What we want is the share of N replaced by P at which BN (zinc blende) has a bulk modulus of 200 GPa, give or take 10 GPa. To find it, we run GFN1-xTB calculations in tblite. The runs available to us cover 0, 25, 50, 75 and 100 %, and nothing in between.

Starting with 50 %, the result is 235 GPa. Since the value is above the target and one run doesn't show the direction, we add a second run at 75 %, which gives 196 GPa. So we are within the tolerance of the target and can stop here.